### Finding the strain along [11-20] under uniaxial stress that gives Mg2TiSiO6 (R3) the density we want

We run VASP 6.6.1 with PBEsol on Mg2TiSiO6 (R3) and change the strain along [11-20] under uniaxial stress until the density lands on 3.974 g/cm³, within 0.004 g/cm³. We can only run calculations at -2.4, -1.2, 0, +1.2 and +2.4 %, so those are the settings we have to work with.

Our first try is at +2.4 %, and it comes out at 3.897 g/cm³. Right now we are too low. Here the physics helps: stretching a crystal usually lowers its density. That points us to 0 %, which gives 3.943 g/cm³.

A straight line through our last two results says about −1.6 %. We pick −1.2 %, the setting nearest to it, and get 3.963 g/cm³. The linear estimate from the last two runs puts the target at about −1.9 %. So we go to −2.4 %, the nearest setting we have, which gives 3.983 g/cm³. Between −2.4 % and −1.2 % there is no other setting, and the target of 3.974 g/cm³ lies between their results. Neither is within the tolerance, so we report the closer one, −2.4 %, with 3.983 g/cm³. Linear interpolation puts the target at about −1.9 %.